Among 12 crystals that contain rubidium, the aim is to find one with a shear modulus of 72 GPa, within 3 GPa, by calculating the shear modulus with LDA in CP2K for one candidate after another.

For each candidate, earlier calculations give the mean nearest-neighbour distance shown in the table.

\begin{tabular}{lrr}
\hline
candidate & structure & mean nearest-neighbour distance (Å) \\
\hline
RbKIBr & R3m & 3.315 \\
Rb2Te & antifluorite & 3.598 \\
RbSnAs & P6\_3mc & 2.907 \\
RbKSn2O3 & R-3m & 2.290 \\
RbC8 & P6/mmm & 1.611 \\
RbAsO3 & cubic perovskite & 2.089 \\
CsRbAgSbCl6 & F-43m & 2.803 \\
Rb4TiSe4 & P-43m & 2.816 \\
Rb2Ca2SbAs & P4mm & 3.147 \\
RbKAlAgF6 & F-43m & 2.077 \\
RbCdBr3 & cubic perovskite & 2.925 \\
RbBiO3 & cubic perovskite & 2.299 \\
\hline
\end{tabular}

The choice is guided by earlier results for crystals that contain rubidium: in these, a larger mean nearest-neighbour distance mostly comes with a lower shear modulus.

To begin with, Rb4TiSe4 is calculated and yields 8 GPa. That is too low, so a crystal with a smaller mean nearest-neighbour distance comes next: RbC8, whose mean nearest-neighbour distance is 1.611 Å. It gives 73 GPa. Since this is within the tolerance of the target value, this crystal is the one that was looked for, found after two runs.